Calculations with TASK in GPAW 26.7.0 were run to find the biaxial strain in the (0001) plane that brought the minimum direct gap of WMoSe2S2 (P3m1) to 1.522 eV within 0.030 eV. The geometries used were taken from prior relaxations with PBE+D3(BJ). Runs were possible only at -2.4, -1.2, 0, +1.2 and +2.4 %.

A first calculation at 0 % returned 1.610 eV. The first value was above the target. A probe at -1.2 % was made next and yielded 1.762 eV.

By linear estimate from the two latest runs, the target lay near +0.7 %. The next run used +1.2 % and gave 1.470 eV. Between the neighbouring settings 0 % and +1.2 % the result crossed 1.522 eV, but no available setting came within the tolerance. The best result was 1.470 eV, from +1.2 %. A linear estimate placed the crossing near +0.8 %.